At which biaxial strain in the (010) plane does the volume per atom of K2Sn2Se5 (C2/c) reach 29.56 Å³, within 0.03 Å³? This was determined by PBEsol calculations in VASP. Results can be obtained at -1, 0, +1 and +2 %, but not at intermediate or further settings.

At 0 %, the initial calculation yields 29.77 Å³. The result up to this point is too high. Given that stretching a crystal usually gives it more volume, the setting -1 % is taken next, and it gives 29.55 Å³. The result is within the tolerance, so no further runs are needed. The search required two runs in total. An interpolation between the runs places the exact target of 29.56 Å³ near -0.95 %.